### Screening crystals of space group Amm2 for a target maximum zone-centre phonon frequency without LO shift

One by one, 14 crystals of space group Amm2 can be calculated with r2SCAN in the unnamed code. The question is which of them has a maximum zone-centre phonon frequency without LO shift of 334.8 cm⁻¹, within 30.0 cm⁻¹.

The table shows the mean nearest-neighbour distance for every candidate, taken from earlier calculations.

| candidate | mean nearest-neighbour distance (Å) |
|---|---|
| Al2Ga2SbP3 | 2.40 |
| AlGa3Sb4 | 2.66 |
| HfTiPb2O6 | 2.03 |
| Ga4Sb3As | 2.56 |
| CsSeN | 2.17 |
| Ga3AlAs4 | 2.45 |
| KLaHf2O6 | 2.19 |
| CsSN | 2.08 |
| GePN3 | 1.68 |
| Sr2ZrTiO6 | 2.07 |
| Ga4SbAsP2 | 2.42 |
| NbInPb2O6 | 2.03 |
| CsCN | 1.87 |
| KNbO3 | 2.07 |

Earlier results for crystals of space group Amm2 show that those with a larger mean nearest-neighbour distance mostly have a lower maximum zone-centre phonon frequency without LO shift. This guides the choice of the next candidate. First up is KLaHf2O6, which gives 780.4 cm⁻¹. The result lies above the target. We move to a crystal with a larger mean nearest-neighbour distance, Ga4SbAsP2 (2.42 Å), and get 348.1 cm⁻¹. That matches the target of 334.8 cm⁻¹ within the tolerance, so the search ends with this crystal.